W2TeO9 (P4/mmm): mean nearest-neighbour distance as a function of biaxial strain in the (001) plane

For W2TeO9 (P4/mmm), the biaxial strain in the (001) plane was sought at which the mean nearest-neighbour distance equalled 1.9140 Å to within 0.0020 Å. The mean nearest-neighbour distance was calculated with PET-OMAD-S using UPET. Only the settings -2, -1, 0, +1 and +2 % were accessible to the calculations.

The first run, at 0 %, gave 1.9056 Å. The current value was too low, and because stretching a crystal usually moves its atoms apart, the search turned to the side this implied. At +2 % the result was 1.9238 Å.

Drawing a straight line through the two most recent results gave an estimate of about +0.9 %. At +1 %, the nearest setting available, the value was 1.9146 Å. This met the target of 1.9140 Å within the tolerance, and no further runs were made.